The question addressed is which of 11 crystals of space group P4_2/mnm that contain oxygen has a bulk modulus of 173.3 GPa, within 4.0 GPa. The bulk modulus is calculated one candidate at a time with MACE-MPA-0 in MACE.

Below, the candidates are listed together with their formation energy, known from earlier calculations.

| candidate | formation energy (eV/atom) |
|---|---|
| CdBi2O6 | −1.033 |
| ZnO | −1.542 |
| K3PtO2 | −1.089 |
| SnO2 | −1.825 |
| Be3B2O6 | −2.493 |
| HfO2 | −3.713 |
| NbO2 | −2.591 |
| Ta2ZnO6 | −2.708 |
| GeO2 | −1.784 |
| ZrO2 | −3.482 |
| Ti2Sn3O10 | −2.343 |

The selection is guided by a trend seen in earlier results for crystals of space group P4_2/mnm that contain oxygen: where the formation energy is higher, the bulk modulus is mostly lower.

A first calculation was made for ZnO, giving 113.8 GPa. To bring the result up, a candidate with a lower formation energy is needed. The next calculation is for Be3B2O6, with a formation energy of −2.493 eV/atom, and gives 194.0 GPa. A straight line through the last two results puts the target at a formation energy of about −2.248 eV/atom. Of the remaining candidates, Ti2Sn3O10 comes nearest (−2.343 eV/atom), and it gave 177.2 GPa. This crystal is therefore taken to be the one sought, and the search is concluded after three runs.